Finding the strain along [110] under uniaxial stress at which AlGa2As3 (I-4m2) reaches a given minimum direct gap

The target is a minimum direct gap of 0.809 eV for AlGa2As3 (I-4m2), within 0.009 eV, and the setting to find is the strain along [110] under uniaxial stress. The runs used TPSS in VASP 6.6.1. The setup allows runs at 0, +1, +2 and +3 % and at no other settings.

The first run, at 0 %, gives 0.921 eV.

With the first run at the limit of the range giving a value that was too high, every remaining setting lies on one side of it. Next in line was +1 %, which gave 0.866 eV.

Drawing a straight line through the last two results puts the target near +2.0 %. I ran the nearest setting, +2 %, and got 0.808 eV.

That is within the tolerance of the target, so the search ends here.